Zn2Hg2TeSe3 (Pm): lattice parameter a against pressure

Which pressure gives Zn2Hg2TeSe3 (Pm) a lattice parameter a of 6.906 Å, to within 0.007 Å? Calculations with PET-MAD-S 1.6+D3(BJ) in UPET 0.3.1 are used to find out. Consider only 0, 2, 4 and 6 GPa, since runs at any other setting are not possible here.

The run at 0 GPa returns 7.044 Å.
The current result is too high. It is known that pressure usually shortens the lattice parameters. The search therefore moves to 2 GPa, which gives 6.989 Å.
Right direction, too small a step. At 6 GPa the calculation gives 6.901 Å.
The result is within the tolerance of the target value, so no further run is needed. The search took three runs.
Interpolated between the runs, the setting for exactly 6.906 Å is about 5.77 GPa.